Adjusting the biaxial strain in the (001) plane until Sr2FeO3F (P4/nmm) has the required density

Which biaxial strain in the (001) plane puts the density of Sr2FeO3F (P4/nmm) at 4.96 g/cm³, within 0.01 g/cm³? Calculations with PBE in GPAW settle it. Runs are only available at -0.5, 0, +0.5 and +1 %.

Starting at +1 %: 4.87 g/cm³.

The value is too low, and since stretching a crystal usually lowers its density, the next run uses +0.5 %. It gives 4.90 g/cm³.

Drawing a straight line through the last two results gives about −0.50 %. At −0.5 %, the closest setting, the result is 4.96 g/cm³.

That is within the tolerance, so the search stops here.